The question is which of 14 crystals that contain germanium has an elastic constant C12 of 38 GPa, within 3 GPa. The elastic constant C12 is calculated for one candidate at a time with vdW-DF-cx in SIESTA. From earlier calculations, the following values of volume per atom are available for the candidates:

| candidate | volume per atom (Å³) |
|---|---|
| GeSe2 (CdI2 type) | 22.61 |
| GeSnPb2 (P-4m2) | 35.94 |
| HfNiGe (half-Heusler) | 16.44 |
| GePb (zinc blende) | 32.77 |
| GeSn2 (fluorite) | 28.13 |
| GePbO2 (P4mm) | 16.30 |
| ZnGeN2 (R3m) | 11.81 |
| SiGe (zinc blende) | 21.95 |
| BaMgGe (half-Heusler) | 32.26 |
| GePbSeS (R3m) | 24.54 |
| GeSn (zinc blende) | 29.61 |
| GeSnO2 (P4mm) | 15.99 |
| SrMgGe (half-Heusler) | 28.71 |
| CaMgGe (half-Heusler) | 25.73 |

Among crystals that contain germanium, a larger volume per atom has mostly been found together with a lower elastic constant C12 in earlier results. The choice of the next candidate was guided by this.

First, CaMgGe is tried, giving 15 GPa. The value lies below the target, and a candidate with a smaller volume per atom is taken: SiGe (21.95 Å³), which gives 48 GPa. Fitting a straight line to the last two results gives a volume per atom of about 23.10 Å³. So GeSe2 is next, at 22.61 Å³. Its result is 39 GPa. Since the result lies within the tolerance of the target, the search among the crystals is ended here, after three runs.